We searched 11 crystals that contain iron for a net spin moment per atom of 1.01 μB within 0.05 μB, calculating one candidate at a time with revPBE in GPAW. The geometries come from an earlier PBEsol relaxation. The table lists the density of states near the Fermi level of each candidate, taken from earlier calculations.

```
candidate  structure  DOS within 0.2 eV of the Fermi level (states/eV per atom)
FeW3            R-3m                                                      0.761
Fe4N           Pm-3m                                                      1.278
Fe3Co2Ni        Cmmm                                                      0.876
BaFe2PbO6     P4/mmm                                                      0.228
FeO         P4_2/mmc                                                      0.927
Fe3Si          Fm-3m                                                      0.797
Fe2B          I4/mcm                                                      0.802
LaScFe4        F-43m                                                      1.075
Zn4Fe3          C2/m                                                      0.549
MnFeSb2O6         R3                                                      0.326
Fe4Si3Sn          R3                                                      0.827
```

The choice is guided by earlier results for crystals that contain iron: where the density of states near the Fermi level is higher, the net spin moment per atom is mostly larger. Starting with MnFeSb2O6, the net spin moment per atom comes out as 0.10 μB. Too low. Next is Fe4Si3Sn, with the higher density of states near the Fermi level of 0.827 states/eV per atom, giving 0.50 μB. Below the target, hence LaScFe4 next, whose density of states near the Fermi level of 1.075 states/eV per atom is higher. Result: 1.17 μB. From a straight line through the last two points, the density of states near the Fermi level should be near 1.016 states/eV per atom. We choose FeO, with 0.927 states/eV per atom, and obtain 0.99 μB. That matches 1.01 μB within tolerance, and this crystal is the one looked for, found after four runs.